This section searches 13 films with (110) faces for one whose ionisation energy is 8.40 eV, within 0.10 eV. Each candidate is calculated separately with PBE in Quantum ESPRESSO.

For each candidate, the band gap has been determined in earlier calculations:

| candidate | crystal structure | film | band gap (eV) |
|---|---|---|---|
| YSc2InN4(110) | – | 10 Å, In at the surface | 0.4 |
| TlI(110) | rock salt | 15.1 Å | 2.4 |
| LiZnP(110) | half-Heusler | 10.2 Å | 1.2 |
| HfSiO4(110) | F-43m | 8.8 Å | 0.7 |
| SiGe(110) | zinc blende | 5.9 Å, H-capped | 1.6 |
| CsAu(110) | CsCl type | 15.5 Å | 1.3 |
| AlAs(110) | zinc blende | 10.1 Å | 0.8 |
| SnS2(110) | Fd-3m | 5.3 Å | 1.1 |
| YSc2In2N5(110) | I4mm | 7.0 Å | 0.4 |
| KNaGeF6(110) | F-43m | 8.8 Å | 5.3 |
| CaSO4(110) | F-43m | 9.1 Å | 4.0 |
| AlSb(110) | zinc blende | 15.4 Å | 0.6 |
| V2Cd2O7(110) | C2/m | 16.6 Å | 2.5 |

In selecting candidates, use was made of the observation that films with (110) faces with a larger band gap mostly have a higher ionisation energy, according to earlier results.

CsAu(110) is calculated first and gives 3.78 eV. To raise the result, a candidate with a larger band gap is selected: CaSO4(110) (4.0 eV), giving 6.63 eV. The result lies below the target, so KNaGeF6(110), whose band gap is larger at 5.3 eV, is calculated next. It yields 8.38 eV. This crystal is therefore the one sought.